The aim is to find the biaxial strain in the (0001) plane that brings the density of GaFe3 (P6_3/mmc) to 8.52 g/cm³, with a tolerance of 0.03 g/cm³. Runs were done with PBEsol in VASP. Only a fixed set of settings can be used for the runs, namely -1.5, 0, +1.5 and +3 %.

A first calculation was made at -1.5 %, giving 8.72 g/cm³. The value so far is too high. Since stretching a crystal usually lowers its density, the next run uses +1.5 %, which gives 8.35 g/cm³. From a straight line through the two most recent results, the target should be met near +0.1 %. The run was made at 0 %, the nearest possible setting, giving 8.53 g/cm³. The result is close enough to the target of 8.52 g/cm³, and three runs were needed in total.